Finding the pressure that sets the density of Cu3AgO2 (R-3m)

We wish to know the pressure at which the density of Cu3AgO2 (R-3m) comes to 7.33 g/cm³, give or take 0.08 g/cm³. Calculations with MACE-MPA-0+D3(BJ), carried out in MACE 0.3.16, will settle the question. The settings at which a run can be made are 0, 4, 8 and 16 GPa, and none besides.

At 0 GPa the calculation gives 6.57 g/cm³.

As the current value is too low and pressure raises the density, the search moves to 8 GPa. This gives 7.13 g/cm³.

We moved in the right direction but fell short, and the next run is therefore at 16 GPa. It yields 7.52 g/cm³.

The target of 7.33 g/cm³ lies between the results for 8 GPa and 16 GPa, which are neighbouring settings, but neither result is within the tolerance. The closer of the two is 16 GPa, with 7.52 g/cm³. A straight line between the two results reaches the target at about 12.1 GPa.

For reference, the following table gathers every run made in this exercise, in the order performed.

| pressure (GPa) | density (g/cm³) |
|---|---|
| 0 | 6.57 |
| 8 | 7.13 |
| 16 | 7.52 |